We search for the strain along [010] under uniaxial stress that brings the mean nearest-neighbour distance of Ti2NClF2 (Pmmm) to 2.056 Å ± 0.002 Å, using PBEsol in VASP 6.6.1. No settings other than -3, -2, -1 and 0 % can be run.

Starting from 0 % gives 2.068 Å. The value so far is too high. Since stretching a crystal usually moves its atoms apart, the next run uses −2 %, which gives 2.047 Å. A straight line through the two latest results crosses the target at roughly −1.1 %. With −1 % as the nearest available setting, the run gives 2.057 Å. This meets the target within the tolerance, which ends the search.